### The minimum optical phonon frequency of crystals that contain zinc and the search for a target value

The aim was to find, among 13 crystals that contain zinc, a crystal with a minimum optical phonon frequency of 102.5 cm⁻¹ within 5.0 cm⁻¹. Calculations used PBE in VASP, one candidate after another.

For each candidate, the bulk modulus is known from earlier calculations, as shown in the following table.

```
candidate          bulk modulus (GPa)
Zn2Cd2HgS5 (R3m)                57.25
ZnCuO2 (P-4m2)                 127.05
MgZnO2 (R-3m)                  158.39
Ca2ZnPt (Amm2)                  45.18
ZnSnCl6 (R-3)                   23.82
ZnIn2Se4 (I-4)                  28.69
Mg4ZnS5 (I4/m)                  76.58
ZnSnAsP (Cc)                    59.40
MgZnO2 (P-4m2)                 122.32
Ba2ZnSeO6 (Fm-3m)              115.19
ZnGeN2 (R-3m)                  191.78
Zn2Hg3Te4Se (Cm)                38.86
ZnRhIrGe (F-43m)               200.78
```

Among crystals that contain zinc, a higher bulk modulus mostly goes with a higher minimum optical phonon frequency, according to earlier results. This trend guided the search.

1. For ZnSnAsP, the first candidate, the minimum optical phonon frequency is 68.0 cm⁻¹.
2. The result falls short of the target. Ba2ZnSeO6, with its higher bulk modulus of 115.19 GPa, gives 102.4 cm⁻¹.

The result is within the tolerance, so the search ends with this crystal after two runs.